**Finding the biaxial strain in the (001) plane at which GaInN2 (P-4m2) reaches a target volume per atom**

In this section I look for the biaxial strain in the (001) plane that brings the volume per atom of GaInN2 (P-4m2) to 13.450 Å³, within 0.020 Å³, with calculations done in Quantum ESPRESSO at the PBE level. Only the settings -3, -2, -1 and 0 % were available for the runs.

At 0 %, the first calculation gives 13.830 Å³. Physics gives a clear hint here: stretching a crystal usually gives it more volume. With the value too high, the next setting to try was −2 %, and it produced 13.575 Å³.

A linear estimate from the last two runs puts the target near −3.0 %, so I chose the nearest available setting, −3 %, where the result is 13.436 Å³. This value is sufficiently close to the target, and so no further runs were needed.